The aim here is to find the biaxial strain in its plane at which InSe (single layer) has a mean nearest-neighbour distance of 2.697 Å, within 0.002 Å. The mean nearest-neighbour distance was calculated with PBE in GPAW. The setting can take only the values -2, -1, 0, +1 and +2 %, and no other values were available for the calculations.

At 0 %, the first calculation yields 2.675 Å. Our value is too low. We know that stretching a crystal usually moves its atoms apart, so the next setting to try is +1 %, and it yields 2.685 Å.

The linear estimate based on the last two runs is about +2.2 %. At +2 %, the nearest setting available, the result is 2.696 Å. That result lies within the tolerance, so the search stops after three runs.